The task is to find the strain along [110] under uniaxial stress at which the uniaxial stress of YInN2 (P4/mmm) reaches 3.686 GPa, within 0.400 GPa. We answer this with PBE calculations in GPAW. In this workflow the setting can take the values -2, -1, +1 and +2 % and nothing in between.

At -1 %, the first calculation gives -2.350 GPa.
The current value is too low. Since more stretching needs more tensile stress, the next setting has to lie on the side that corrects this, which is +1 %. It gives 2.097 GPa.
A straight line through the last two runs reaches the target at about +1.7 %. The nearest setting available is +2 %, which gives 3.962 GPa.
That is close enough to 3.686 GPa to fall within the tolerance, and the search stops after three runs.